Volume per atom of InTe (rock salt) against strain along [001] under uniaxial stress, aiming for a target value

Aim: find the strain along [001] under uniaxial stress at which InTe (rock salt) has a volume per atom of 30.643 Å³, within 0.020 Å³. The runs use PBE in VASP. Only -3, -2, -1 and 0 % are on offer as run settings.

Starting at 0 %, the result is 31.061 Å³.
Because stretching a crystal usually gives it more volume, and the current value is too high, -2 % is the setting to try next. It gives 30.711 Å³.
The last step went the right way but not far enough, so the next run is at -3 %, further on. It gives 30.636 Å³.
That is within the tolerance of the target, so the search stops here after three runs.

The runs above are tabulated here in the sequence they were done.

```json
[
  {"strain (%)": 0, "volume per atom (Å³)": 31.061},
  {"strain (%)": -2, "volume per atom (Å³)": 30.711},
  {"strain (%)": -3, "volume per atom (Å³)": 30.636}
]
```